This search goes through 14 crystals that contain nitrogen looking for a density of 6.656 g/cm³, within 0.300 g/cm³. We run MACE-MPA-0 in MACE on one candidate at a time. Each candidate's mean atomic mass is known in advance, and the list is below.

| candidate | mean atomic mass (u) |
|---|---|
| Hf5N5O2 (C2/m) | 82.9 |
| GaIn2N3 (I-4m2) | 56.9 |
| YGa3N4 (Cmmm) | 44.3 |
| SnN (rock salt) | 66.4 |
| ScTaN2 (P6_3/mmc) | 63.5 |
| YAlN2 (R-3m) | 36.0 |
| Ta3NbV2N3 (P1) | 86.6 |
| TaWN2 (P4/mmm) | 98.2 |
| Mn3Fe3Sn2N2 (P-4m2) | 59.8 |
| ZrHf2CN2 (I4/mmm) | 81.4 |
| V5CN4 (R-3m) | 32.3 |
| Sc5Al2N7 (I-4m2) | 26.9 |
| NbMoN2 (P6_3/mmc) | 54.2 |
| WMoN (P2/m) | 97.9 |

We lean on earlier results for crystals that contain nitrogen, in which a higher mean atomic mass mostly goes together with a higher density.

Starting with TaWN2, we get a density of 15.222 g/cm³. The result is above the target, so the next pick has a lower mean atomic mass. That is YAlN2, with 36.0 u, and it gives 5.206 g/cm³. From the last two points, a straight line suggests a mean atomic mass of about 45.0 u. We picked YGa3N4, the closest remaining candidate at 44.3 u, and got 6.625 g/cm³. This is the one we were looking for, found after three runs.